This entry searches 11 crystals of space group P3m1 for one with a formation energy of -1.0418 eV/atom, within 0.0800 eV/atom. Each candidate is calculated in turn with SevenNet-0 in SevenNet 0.13.0. The mean nearest-neighbour distance of each candidate comes from earlier calculations and is collected in the following table.

```
candidate,mean nearest-neighbour distance (Å)
HfSi3O8,1.65
AlGaSbP,2.45
HfWC,2.20
InAuPdSn,2.77
CaZnO2,2.06
Si5SnC6,1.92
MnFeCo9Pt,2.45
Al2GaBSb4,2.54
AlGaIn2N4,2.01
Al2Ga3InAs6,2.50
Ga2InP3,2.41
```

Among crystals of space group P3m1, a larger mean nearest-neighbour distance has mostly gone with a higher formation energy in earlier results. That is a useful guide for picking the next candidate.

The search starts with MnFeCo9Pt, which gives -0.0066 eV/atom. Too high. Moving to a smaller mean nearest-neighbour distance, the next choice is CaZnO2 (2.06 Å), which yields -2.0953 eV/atom. A linear estimate based on the last two results gives a mean nearest-neighbour distance of about 2.26 Å. Since HfWC is nearest among those left, at 2.20 Å, it is calculated next and gives -0.4491 eV/atom. Here the search comes to an end. Going by the rule that guided it and the results in hand, the crystal being sought would have a mean nearest-neighbour distance between 2.06 Å and 2.20 Å. None of the candidates still untried falls there. For reference, the closest result was -0.4491 eV/atom, obtained for HfWC.